# Finding a crystal with a chosen band gap among crystals that contain aluminium

Which of 11 crystals that contain aluminium has a band gap of 5.107 eV, within 0.200 eV? The band gap is calculated for one candidate at a time with r2SCAN+rVV10 in the unnamed plane-wave code. The candidates and their formation energy, as found in earlier calculations, are as follows.

```
candidate       structure  formation energy (eV/atom)
Al2PN                P3m1                      -0.831
V2AlN            P6_3/mmc                      -0.923
YScAl2O6               R3                      -3.514
AlGaAg2S4            Ama2                      -0.716
AlGaBi2O6              R3                      -2.031
Al3As2P              Imm2                      -0.647
AlGaSbAs              R3m                      -0.350
Sc3AlO              Pm-3m                      -1.619
BaTa2Al2Pb3O12       I4mm                      -2.702
LaAl2GaO6              R3                      -3.055
Al3Rh            P6_3/mmc                      -0.681
```

The choice is guided by a trend seen in earlier results for crystals that contain aluminium: those with a higher formation energy mostly show a smaller band gap. For the first candidate, AlGaSbAs, the result is 0.785 eV. That is too low, so a crystal with a lower formation energy comes next: BaTa2Al2Pb3O12, whose formation energy is -2.702 eV/atom. It gives 2.011 eV. Too low, so YScAl2O6 is tried next, with a lower formation energy of -3.514 eV/atom. Its result is 5.068 eV. With this result the target is met, and the search among the crystals is complete.